A target volume per atom of 22.68 Å³ for ZnHgS2 (P6_3mc), within 0.01 Å³, is approached by varying the strain along [11-20] under uniaxial stress, with each run computed using MACE-MPA-0+D3(BJ) in MACE. Calculations were restricted to 0, +0.8, +1.6 and +2.4 %.

The first run, at 0 %, gives 22.55 Å³. +1.6 % was tried next, because the value so far was too low and stretching a crystal usually gives it more volume. It gave 22.66 Å³. Since the target has not yet been reached, the setting is moved further in the same direction to +2.4 %, where 22.71 Å³ is obtained. No setting meets the tolerance. The neighbouring settings +1.6 % and +2.4 % give results either side of the target of 22.68 Å³, but neither lies close enough. The nearer is +1.6 %, with 22.66 Å³, and a straight line between the two results reaches 22.68 Å³ at about +1.92 %.